**Finding the share of Se replaced by Te that gives TlBiSe2 (R-3m) a chosen mean nearest-neighbour distance**

Let me now determine at which share of Se replaced by Te the mean nearest-neighbour distance of TlBiSe2 (R-3m) equals 3.072 Å to within 0.007 Å. I calculate it with PBEsol, running ABINIT. Keep in mind that the only settings I am able to compute are 0, 25, 50, 75 and 100 %.

At 25 % I obtain 3.020 Å. That is too low, and a single run does not tell me which way to go, so I try 75 % next. This gives 3.090 Å.

Since the results at 25 % and 75 % bracket the target, the next run is at 50 %, between them. This gives 3.056 Å. Between 50 % and 75 % there is no further setting to try, and the target 3.072 Å lies between their results. Neither result is within the tolerance. I take 50 % as the closest, giving 3.056 Å, and estimate by a straight line that 62 % would hit the target.

Here I summarise all of the runs above, keeping the order in which I made them.

```
share replaced (%)  mean nearest-neighbour distance (Å)
25                                                3.020
75                                                3.090
50                                                3.056
```